For In2Pt10CS (Pmmm), we search for the pressure that brings the lattice parameter b to 7.0195 Å. A result within 0.0040 Å counts as a match. The method is PBE, and the program is VASP. The runs are limited to 0, 1.5, 3 and 6 GPa.

At 0 GPa, the first run gives 7.0595 Å. The result was too high, so the setting had to change. From physics, pressure usually shortens the lattice parameters. This points to 1.5 GPa, which gave 7.0388 Å. A straight line through the last two runs reaches the target at about 2.9 GPa. The nearest setting we can use is 3 GPa. It gives 7.0190 Å. This is within the tolerance, and the search is finished.